Which of 11 crystals that contain tin comes to a maximum zone-centre phonon frequency without LO shift of 733.26 cm⁻¹, within 20.00 cm⁻¹, was determined through successive MACE-MPA-0 calculations in MACE, one candidate per run.

The candidates and their mean nearest-neighbour distance, as known from earlier calculations, are set out below.

```
candidate         mean nearest-neighbour distance (Å)
InAuPd2Sn (P3m1)                                 2.73
NiSnBi2O6 (Cm)                                   2.05
SnAsO4 (I-4m2)                                   2.04
GeSn5O6 (Cm)                                     2.19
AuSn2BiO6 (Pmm2)                                 2.09
Ti2SnO6 (C222)                                   1.83
Ti2Sn3O10 (Cmmm)                                 2.00
Mg4HfSnO8 (C2/m)                                 2.04
Ta4GeSnC4 (Imm2)                                 2.12
Cd2SnO4 (Pbam)                                   2.16
LiNiSn2 (P-3m1)                                  2.65
```

In earlier results for crystals that contain tin, the maximum zone-centre phonon frequency without LO shift mostly falls as the mean nearest-neighbour distance rises, and this relation guided which candidate came next. For InAuPd2Sn, the first crystal calculated, the maximum zone-centre phonon frequency without LO shift is 177.23 cm⁻¹. This is too low, so a crystal with a smaller mean nearest-neighbour distance is taken next: Ti2Sn3O10, with a mean nearest-neighbour distance of 2.00 Å. It gives 732.50 cm⁻¹. This crystal is therefore the one that was sought, and the search ended there.